This section finds the biaxial strain in the (001) plane at which AlN (rock salt) has a density of 4.295 g/cm³, within 0.009 g/cm³. The runs use r2SCAN+D3(BJ)-ATM in the unnamed code. Values can be obtained at -3.6, -2.4, -1.2 and 0 %, but not in between.

The first setting is 0 %. It gives 4.167 g/cm³. The result so far is too low. Since stretching a crystal usually lowers its density, the next setting is −1.2 %. It gives 4.229 g/cm³. A straight line through the last two points crosses the target at about −2.5 %. The run at −2.4 %, the nearest setting, gives 4.291 g/cm³. This result, 4.291 g/cm³ at −2.4 %, meets the target of 4.295 g/cm³. The search needed three runs.